At which biaxial strain in the (0001) plane does the electronic permittivity of InAlN2 (R-3m) reach 7.41, within 0.01? Calculations with PBEsol in VASP answer this. Each candidate setting must come from this list: -0.5, 0, +0.5 and +1 %.

We start at 0 % and obtain 7.35. That is too low, and one run does not show which way to go, so we try +1 %. It gives 7.48. A linear estimate from the last two results points to about +0.46 %. We run the closest setting, +0.5 %, and get 7.41. That meets the target of 7.41 within the tolerance, so no further runs are needed.